## Search for a target density in a set of crystals that contain iron

The aim is to find, among 14 crystals that contain iron, a crystal whose density is 5.363 g/cm³ to within 0.200 g/cm³. Candidates are calculated one after another using SevenNet-l3i5 in SevenNet 0.13.0.

For all candidates, the mean atomic mass is available in advance, as follows.

| candidate | structure | mean atomic mass (u) |
|---|---|---|
| Fe2CoNi | Heusler | 57 |
| MnFe2Pd4Pt5 | Pmm2 | 131 |
| Fe2Ni5Pt | P4/mmm | 75 |
| Fe2Ni | Cmcm | 57 |
| AlFe2Mo | Heusler | 59 |
| Fe4O3F5 | Amm2 | 31 |
| TaFeSb | half-Heusler | 120 |
| LiFeAs | P4/nmm | 46 |
| VMnFe4 | P-6m2 | 55 |
| KSrFe4As4 | C2/m | 65 |
| Mn3Fe3Ge2 | R-3m | 60 |
| La2FeCoO6 | P4/mmm | 49 |
| BaCaFe2O6 | P4/mmm | 39 |
| Fe5B2 | C2/c | 43 |

The selection is guided by a trend seen in earlier results for crystals that contain iron: those with a higher mean atomic mass tend to have a higher density. The first candidate is Mn3Fe3Ge2, with a density of 8.368 g/cm³. Being too high, the last result points to a lower mean atomic mass. Fe4O3F5, with 31 u, is calculated next and gives 4.283 g/cm³. Drawing a straight line through the last two points gives a mean atomic mass of approximately 39 u. Among the candidates not yet calculated, BaCaFe2O6 (39 u) is nearest, and it gives 5.242 g/cm³. This crystal therefore meets the requirement, and the search concludes after three runs.